At which biaxial strain in the (110) plane does the volume per atom of BN (zinc blende) reach 6.188 Å³, within 0.020 Å³? This was determined with PBEsol calculations in VASP. At 0, +1, +2 and +3 %, and at no other setting, runs could be performed.

At 0 %, the initial value is 5.870 Å³. Because stretching a crystal usually gives it more volume, a result that is too low points to +1 % as the next setting. That run gives 5.974 Å³. Next, +3 % is chosen as the available setting nearest to +3.1 %, where a straight line through the last two results meets the target. It gives 6.190 Å³. This lies within the tolerance, so the search ends here.